**Adjusting strain along [11-20] under uniaxial stress to reach a target band gap in MnCdTe2 (R3m)**

This search looks for the strain along [11-20] under uniaxial stress that brings the band gap of MnCdTe2 (R3m) to 0.317 eV within 0.006 eV. All runs use PBE in GPAW 26.7.0. Runs are possible only at the following settings: -2.25, -1.5, -0.75 and 0 %.

At 0 %, the first result is 0.392 eV. Starting from an end setting gave a result that is too high. The search therefore proceeds in the one direction left open, to −0.75 %, where the result is 0.354 eV. Using a straight line through the two latest results gives about −1.48 %, and the run at −1.5 %, the nearest setting, gives 0.316 eV. Being within the tolerance, this result concludes the search.